Locating the pressure at which GaCuO2 (Cmc2_1) attains a given lattice parameter a

Using PET-OMat-S in UPET, we determined the pressure required for the lattice parameter a of GaCuO2 (Cmc2_1) to equal 3.18 Å within 0.01 Å. Runs are available at 0, 2.5, 5, 7.5 and 10 GPa and at no other settings.

An initial calculation at 0 GPa returned 3.21 Å. The current result was too high, and given that pressure usually shortens the lattice parameters, the appropriate next setting was 2.5 GPa. This run returned 3.18 Å. With 3.18 Å at 2.5 GPa, the target was met. In total, two runs were required.